The aim is to find, among 14 films with (100) faces, one with a minimum direct gap of 6.4 eV (tolerance 0.2 eV). Each candidate is calculated in turn with r2SCAN in the unnamed code.

Known mean nearest-neighbour distances from earlier calculations, per candidate:

| candidate | crystal structure | film | mean nearest-neighbour distance (Å) |
|---|---|---|---|
| Zn4CdTeSe4(100) | Imm2 | 8.2 Å | 2.449 |
| Ga2In3As5(100) | Imm2 | 8.4 Å | 2.514 |
| KAgSb2S4(100) | C2 | 17.1 Å | 2.526 |
| CdHgS2(100) | Pna2_1 | 3.6 Å | 2.459 |
| Ca2PtO4(100) | Pbam | 5.7 Å | 2.069 |
| CaSO4(100) | Cmcm | 7.0 Å | 1.621 |
| YNbO4(100) | P2_1 | 10.2 Å | 1.988 |
| ZrHfO4(100) | P2_1 | 5.1 Å | 1.999 |
| KAlBrF3(100) | – | 7 Å, Br at the surface | 1.967 |
| KLaHf2O6(100) | I-42m | 11.4 Å | 2.126 |
| In3AsP2(100) | Imm2 | 8.4 Å | 2.547 |
| KAuS(100) | Cmcm | 12.5 Å | 2.608 |
| Zn3Hg2Se5(100) | Imm2 | 6.2 Å | 2.455 |
| GaAlAs2(100) | Pmn2_1 | 6.1 Å | 2.438 |

Among films with (100) faces, a larger mean nearest-neighbour distance has mostly gone with a smaller minimum direct gap in earlier results, so the search uses that.

The calculated minimum direct gap of KLaHf2O6(100), the first candidate, is 4.3 eV. Below target, so the next candidate has a smaller mean nearest-neighbour distance: CaSO4(100) at 1.621 Å. It gives 6.5 eV. This crystal meets the target within the tolerance. Total: two runs.